The task is to find the biaxial strain in the (001) plane that brings the maximum zone-centre phonon frequency without LO shift of WO3 (ReO3 type) to 609 cm⁻¹, within 2 cm⁻¹, using r2SCAN in VASP 6.6.1. Before guessing, remember that the setting can only be -1, -0.5, 0, +0.5 and +1 %, because those are the runs we are able to do.

At 0 %, the first calculation comes out at 588 cm⁻¹.
The result is too low. To find out which way to go, we need a second point, taken at +1 %, and it comes out at 584 cm⁻¹.
Wrong direction. The next run is on the other side, at -1 %, which gives 631 cm⁻¹.
The results at -1 % and 0 % straddle the target. Going to -0.5 %, between them, we get 608 cm⁻¹.
So we are within the tolerance of the target and can stop here.
An interpolation between the runs gives about -0.522 % as the setting for exactly 609 cm⁻¹.